Runs with PET-MAD-S 1.6 in UPET were used to locate the pressure at which the mean nearest-neighbour distance of MgSnBi2O6 (Cm) equals 2.0016 Å to within 0.0010 Å. Runs are restricted to the following settings: 0, 2.5, 5 and 7.5 GPa.

A first calculation at 0 GPa returns 2.0282 Å. So far the value is too high. The next setting follows from the fact that pressure usually brings the atoms closer together, which points to 2.5 GPa. Its result is 2.0187 Å. Drawing a straight line through the last two results gives roughly 7.0 GPa. The next run is at 7.5 GPa, the nearest available setting, and gives 2.0021 Å. That meets the target within the tolerance, and the search ends there.